At which number of layers does the ionisation energy of WMoSe4 (Pmmn) reach 5.42 eV, within 0.02 eV? To answer this I ran calculations with rev-vdW-DF2 in VASP. The crystal structures had been relaxed beforehand with PBE+D3(BJ). The calculations can only be carried out at 1, 2, 3 and 5 layers, so the answer is limited to these settings.

The starting point was 2 layers, where the result was 5.22 eV.

The result is too low, but a single run cannot indicate the direction. A second run at 1 layer gave 5.43 eV.

The target is therefore reached at 1 layer, where the value is 5.43 eV. This required two runs.